### Search for a target shear modulus among crystals that contain hafnium

We search 11 crystals that contain hafnium for a shear modulus of 117.15 GPa, allowing a tolerance of 5.00 GPa. Each candidate is treated individually with UPET at the PET-OMat-S level.

Previously calculated values of the mean nearest-neighbour distance are available for all candidates and are reported in the table that follows.

```
candidate	structure	mean nearest-neighbour distance (Å)
ZrHfTi2N4	Cmmm	2.2050
BaHfSb2	I4/mmm	3.1595
ZrHfTi2Si6Ge2	C2	2.6228
ZrHf4N5	I4/mmm	2.2591
Hf4CN2	Cccm	2.2378
SrHfRu2Ge2	Pmn2_1	2.6287
Hf2Nb4B5	C2	2.2799
HfGe5Pb4	I-4	2.7303
Hf2TiC3	I4/mmm	2.2247
ZrHf2TaN4	Cmmm	2.2400
HfTaGe	I4/mmm	2.7529
```

As earlier results for crystals that contain hafnium show, candidates whose mean nearest-neighbour distance is larger usually have a shear modulus that is lower. The search is steered by this trend.

Calculation of the shear modulus of Hf4CN2, the first candidate, gives 129.38 GPa. With the result too high, Hf2Nb4B5 is selected for its larger mean nearest-neighbour distance (2.2799 Å). Its calculated value is 119.30 GPa. With this result, the desired crystal has been found after two runs in total.